Among 11 crystals that contain oxygen, I looked for one with a band gap of 1.419 eV within 0.100 eV, calculating the band gap with LDA in VASP for one candidate at a time. Earlier calculations provide the formation energy for each of the candidates. These values are collected in the table below.

| candidate | structure | formation energy (eV/atom) |
|---|---|---|
| Zr2TiSnPb4O12 | I4mm | -2.548 |
| LaSc2BiO6 | P-3m1 | -3.230 |
| Zr2TiSiO8 | Pmm2 | -3.317 |
| Cr3MoO12 | Cmmm | -1.753 |
| La2Si3O9 | P6_3/m | -3.457 |
| Zn2CuO3 | P3m1 | -1.343 |
| Sr2LaTiO6 | Fm-3m | -3.132 |
| Mg4ZnCdO6 | P2/m | -2.528 |
| ZrTi2Pb3O9 | Pmm2 | -2.721 |
| MgZn3Cd2O6 | P3m1 | -1.724 |
| La2O3 | R-3c | -3.731 |

Among crystals that contain oxygen, a higher formation energy has in earlier calculations mostly gone together with a smaller band gap, and I relied on this to choose the next candidate.

The search opened with Sr2LaTiO6, which yielded 0.000 eV.

This is too low, so I turned to a crystal with a lower formation energy: La2O3, whose formation energy is -3.731 eV/atom. It gave 3.641 eV.

A straight line through the last two results puts the target at a formation energy of about -3.365 eV/atom. Of the remaining candidates, Zr2TiSiO8 comes closest, at -3.317 eV/atom, and it gave 2.259 eV.

A linear estimate from the last two results places the target near a formation energy of -3.065 eV/atom. The nearest remaining candidate is LaSc2BiO6, with -3.230 eV/atom, which gave 1.371 eV.

This matches the target of 1.419 eV within the tolerance, so the search ended here after four runs.